Find the strain along [100] under uniaxial stress that brings the volume per atom of Si2GeSnO8 (P1) to 15.636 Å³ within 0.030 Å³. Calculations use PBEsol in the unnamed code. The runs are restricted to -2, -1, 0, +1 and +2 %, and no other settings are available.

At +2 % the result is 15.731 Å³. The current result is too high. Given that stretching a crystal usually gives it more volume, 0 % is the sensible next choice, and it yields 15.448 Å³. Linearly, the target would lie at about +1.3 %. The closest setting available is +1 %. It gives 15.579 Å³. The search ends without a match. Settings +1 % and +2 % sit next to each other and bracket 15.636 Å³, but both miss the tolerance. Of the two, +1 % comes closest with 15.579 Å³. Interpolating linearly gives an estimate of about +1.4 % for the target.